## Matching a target maximum zone-centre phonon frequency without LO shift within a set of crystals of space group C2

In this example we have 12 crystals of space group C2 and want to find one whose maximum zone-centre phonon frequency without LO shift is 121.58 cm⁻¹, within 30.00 cm⁻¹. The maximum zone-centre phonon frequency without LO shift is calculated for one candidate at a time, using MACE-MPA-0 in MACE.

Before we start, it helps to look at what earlier calculations tell us. The following table gives the volume per atom for each candidate.

```
candidate     volume per atom (Å³)
Al2In4Sb3As3                 30.41
AuPdSn6Bi2                   26.60
ZrTaSi2Ge2                   16.19
Si2SnCO8                     12.64
GeC2O6                        9.61
ZrCoSi2Ge2                   15.62
MgGe2SnO7                    12.60
Cu4AgSn                      14.63
Cu2GePbSe2S2                 22.75
KLiTaNbO6                    14.61
ZrTiGe4O12                   14.09
SiSnS4                       28.35
```

A helpful pattern comes from earlier results for crystals of space group C2: when the volume per atom is larger, the maximum zone-centre phonon frequency without LO shift is mostly lower. We use this to decide where to look.

To get started, we calculate ZrTaSi2Ge2 and obtain 327.99 cm⁻¹. The result is too high. Following our rule, we turn to AuPdSn6Bi2, which has a larger volume per atom of 26.60 Å³, and obtain 127.88 cm⁻¹. Since this result falls within the tolerance, we have found the crystal that matches 121.58 cm⁻¹, after two runs.